In this part we want to find the strain along [010] under uniaxial stress at which the minimum direct gap of Al4BiSbP2 (Pmm2) reaches 0.221 eV, within 0.008 eV. To answer this we ran calculations with PBE+D3(BJ) in SIESTA. Only the settings -1.2, 0, +1.2 and +2.4 % were possible for the runs.

At 0 %, the result is 0.280 eV. This is too high, and one run cannot tell us which way to go, so we tried -1.2 % next. It gives 0.324 eV. Drawing a straight line through the last two results puts the target near +1.6 %, so we ran the closest available setting, +1.2 %, and got 0.223 eV. That lies within the tolerance of the target, so no more runs are needed.